## Finding, among films that contain boron, a crystal that meets a required minimum direct gap

Among 14 films that contain boron, we look for one whose minimum direct gap comes to 1.849 eV within 0.100 eV, calculating the minimum direct gap with r2SCAN in VASP 6.6.1 for one candidate after another.

The mean nearest-neighbour distance of each candidate is already known from earlier calculations and is listed in the following table.

```
candidate         crystal structure    film  mean nearest-neighbour distance (Å)
BN(110)                 zinc blende  15.3 Å                                1.538
BAs(110)                zinc blende  16.9 Å                                2.053
BSbO4(100)                      I-4  12.0 Å                                1.521
Al3InBAs5(11-20)                R3m   3.9 Å                                2.295
Al2GaB3N6(10-10)               P31m  12.8 Å                                1.605
B3SbAs2(010)                   Imm2  10.5 Å                                2.096
NaBF4(100)                     Cmcm  10.2 Å                                1.547
AlInBSb3(010)                    Cm   4.2 Å                                2.391
GaBN2(11-20)                   P3m1   7.2 Å                                1.603
Al2In2BP5(010)                   Cm   5.8 Å                                2.220
AlGa2B3N6(010)                   Cm   4.3 Å                                1.579
LiBC(11-20)                P6_3/mmc   4.1 Å                                1.685
B5SbAs4(11-20)                  R3m   3.4 Å                                1.994
B3Sb2As(100)                   Imm2   7.2 Å                                2.107
```

Earlier results for films that contain boron show that those with a larger mean nearest-neighbour distance mostly have a smaller minimum direct gap. This guides the choice among the candidates. Taking B3SbAs2(010) as the first candidate, we obtain a minimum direct gap of 1.436 eV. As the last result is too low, we move to BAs(110), whose mean nearest-neighbour distance is smaller at 2.053 Å, and obtain 1.800 eV. The value lies within the tolerance, so this is the crystal the search was meant to find.